**Screening crystals that contain magnesium by elastic constant C33**

The question was which of 10 crystals that contain magnesium reaches an elastic constant C33 of 71.47 GPa within 8.00 GPa, and we answered it by calculating one candidate at a time with PBEsol+D3 in SIESTA.

From earlier calculations, the candidates have the following values of volume per atom.

| candidate | structure | volume per atom (Å³) |
|---|---|---|
| MgGaInO4 | R3m | 11.76 |
| Mg2HgTe2Se | I-4m2 | 30.93 |
| SrMgSe2 | R-3m | 24.46 |
| MgBe2P2 | P-3m1 | 13.78 |
| MgI2 | CdI2 type | 33.18 |
| MgGeN2 | R-3m | 9.51 |
| MgCl2 | CdI2 type | 21.68 |
| Mg4TeS3 | P3m1 | 24.79 |
| MgCdS2 | R3m | 23.47 |
| MgCdSe2 | R3m | 26.94 |

In earlier results for crystals that contain magnesium, the elastic constant C33 was mostly lower where the volume per atom was larger. The search uses this as a guide. The search began with MgCdS2, with a result of 91.73 GPa. Too high, so a larger volume per atom was needed next. Mg4TeS3, with a volume per atom of 24.79 Å³, yields 74.62 GPa. The search ends with Mg4TeS3, whose value of 74.62 GPa meets the target after two runs.